## Adjusting biaxial strain in the (001) plane to set the maximum zone-centre phonon frequency without LO shift of AlGaIn2N4 (I-4)

The aim was a maximum zone-centre phonon frequency without LO shift of 665 cm⁻¹ for AlGaIn2N4 (I-4), with a tolerance of 2 cm⁻¹, reached by varying the biaxial strain in the (001) plane. All runs were done in VASP at the PBEsol level. Runs were available for -1.5, 0, +1.5 and +3 %, and only for these.

The search began at 0 %, which gave 670 cm⁻¹.

Since the result was too high and a single run gave no direction, a second run followed at +3 %. The result was 646 cm⁻¹.

With the target between the values at 0 % and +3 %, the setting +1.5 % was chosen from between them. It gave 658 cm⁻¹.

Between the neighbouring settings 0 % and +1.5 %, the results bracketed the target of 665 cm⁻¹, yet neither lay within the tolerance. The nearer of the two was 0 %, at 670 cm⁻¹. Interpolating in a straight line gave about +0.6 % for the target.